Which of 13 films that contain zinc has a surface energy of 0.508 J/m², within 0.040 J/m²? The surface energy is calculated with r2SCAN in VASP 6.6.1, one candidate at a time. Table of mean nearest-neighbour distances for the candidates, taken from earlier calculations:

| candidate | crystal structure | film | mean nearest-neighbour distance (Å) |
|---|---|---|---|
| Zn4HgTe5(11-20) | R3m | 8.7 Å | 2.6221 |
| Zn2TeSe(11-20) | P3m1 | 6.3 Å | 2.4523 |
| ZnAlAsSe(11-20) | R3m | 6.0 Å | 2.4019 |
| Zn2CdS3(100) | Cmc2_1 | 5.9 Å | 2.3057 |
| InGaZnO4(11-20) | R3m | 8.3 Å | 1.9463 |
| Na4ZnCdS4(001) | I222 | 21.8 Å | 2.5491 |
| MgZn4S5(11-20) | R3m | 7.8 Å | 2.2858 |
| ZnO(110) | zinc blende | 8.0 Å | 1.9206 |
| Zn2CdSeS2(11-20) | P3m1 | 7.9 Å | 2.3482 |
| Mg5ZnO6(100) | C2/m | 6.3 Å | 2.0902 |
| ZnTe(110) | zinc blende | 13.1 Å | 2.6094 |
| ZnSe(110) | zinc blende | 8.0 Å | 2.3995 |
| ZnCd2TeSe2(11-20) | P3m1 | 4.4 Å | 2.5173 |

Earlier results for films that contain zinc show that those with a larger mean nearest-neighbour distance mostly have a lower surface energy. Used this to choose the next candidate.

For Zn2CdSeS2(11-20), taken first, the calculated surface energy is 0.338 J/m².

Since the last result is too low, tried MgZn4S5(11-20) (a smaller mean nearest-neighbour distance, 2.2858 Å) and got 0.530 J/m².

This crystal meets the target of 0.508 J/m². Search ended after two runs.